Selecting among crystals of three elements by band gap

This section records a search among 10 crystals of three elements for one with a band gap of 4.1 eV, with a tolerance of 0.2 eV. Candidates are calculated one after another with r2SCAN+D4 using the unnamed code. Each candidate is listed below together with its mean atomic mass, which is already known.

```
candidate                  mean atomic mass (u)
BiVO4 (I4_1/a)                            53.99
PbZrO3 (Pm-3m)                            69.28
MgAl2O4 (spinel)                          20.32
RbCaF3 (cubic perovskite)                 36.51
CuInS2 (chalcopyrite)                     60.62
K2CO3 (P6_3/mmc)                          23.03
CsPbI3 (cubic perovskite)                144.16
ZnAl2O4 (spinel)                          26.19
PbZrO3 (Amm2)                             69.28
SrMoO4 (I4_1/a)                           41.26
```

Among crystals of three elements, a higher mean atomic mass has mostly gone with a smaller band gap in earlier results, and the choice of candidates is guided by this.

The first candidate is PbZrO3 (Pm-3m), with a band gap of 2.9 eV. This is too low, so the next candidate has a lower mean atomic mass: BiVO4, with 53.99 u. It gives 2.4 eV. The value for BiVO4 departs from the target, contrary to expectation from its mean atomic mass. Other factors play a part, and the search proceeds. Since the result falls short of the target, ZnAl2O4 is chosen next for its lower mean atomic mass of 26.19 u. Its value is 4.8 eV. Joining the last two results by a straight line gives a mean atomic mass of about 34.30 u for the target. RbCaF3, with 36.51 u, is the closest of those remaining and gives 7.5 eV. This goes against the rule of thumb: RbCaF3 lies further from the target, showing that mean atomic mass is not the whole story. The search goes on. Since the result exceeds the target, SrMoO4 is chosen next for its higher mean atomic mass of 41.26 u. Its value is 4.2 eV. This is the crystal sought, as its value is close enough to 4.1 eV.